At which biaxial strain in the (100) plane does the volume per atom of Al5Rh2Ru3 (P4/mmm) come to 13.41 Å³, within 0.02 Å³? Calculations with SevenNet-0 in SevenNet give the answer. Calculations are available only at the following settings: -2, -1, 0, +1 and +2 %.

The first run, at −1 %, gives 13.50 Å³.

At this point the result is too high. It is known that stretching a crystal usually gives it more volume. The search therefore continues with −2 %, and the value becomes 13.41 Å³.

That is close enough to the target of 13.41 Å³, and the search ends after two runs.